Choice of share of C replaced by B for a target formation energy of NbV2C3 (P-3m1)

For NbV2C3 (P-3m1), the share of C replaced by B giving a formation energy of -0.576 eV/atom (within 0.003 eV/atom) is determined by r2SCAN calculations in the unnamed plane-wave code. Runs can be made at 0, 33.3, 66.7 and 100 % and at no other settings.

Starting at 33.3 %, the result is -0.536 eV/atom. The result exceeds the target, but one run cannot show the direction. A second run, at 66.7 %, yields -0.523 eV/atom.

The result moved away from the target, so the next run is at 0 %, on the other side, giving -0.577 eV/atom. With the target of -0.576 eV/atom met within tolerance, no further run is needed. The search took three runs.

Summary of all runs in order of execution:

```
share replaced (%)  formation energy (eV/atom)
33.3                                    -0.536
66.7                                    -0.523
0                                       -0.577
```